Among 11 crystals that contain barium, one with a volume per atom of 28.84 Å³ within 0.50 Å³ is sought. The calculations use revPBE in GPAW, one candidate at a time. Below, each candidate is listed with its known mean atomic mass.

\begin{tabular}{lrr}
\hline
candidate & structure & mean atomic mass (u) \\
\hline
Ba2TiPbO6 & Fm-3m & 62.57 \\
BaCd2As2 & P-3m1 & 102.40 \\
BaTiO3 & P4mm & 46.64 \\
BaSi2 & CdI2 type & 64.50 \\
BaF2 & fluorite & 58.44 \\
Ba2NaLiPd2H6 & P-3m1 & 43.62 \\
BaRuO3 & cubic perovskite & 57.28 \\
BaLaPbPO6 & F-43m & 61.04 \\
BaTiO3 & cubic perovskite & 46.64 \\
BaAlSiH & P3m1 & 48.35 \\
BaNbO3 & cubic perovskite & 55.65 \\
\hline
\end{tabular}

Earlier results for crystals that contain barium show that those with a higher mean atomic mass mostly have a larger volume per atom. This guides the choice among the candidates.

The search begins with BaLaPbPO6, which gives 14.26 Å³.

Too low. Next is BaCd2As2, whose mean atomic mass of 102.40 u is higher, with a result of 29.11 Å³.

This crystal is the one that was looked for, and the search ends here.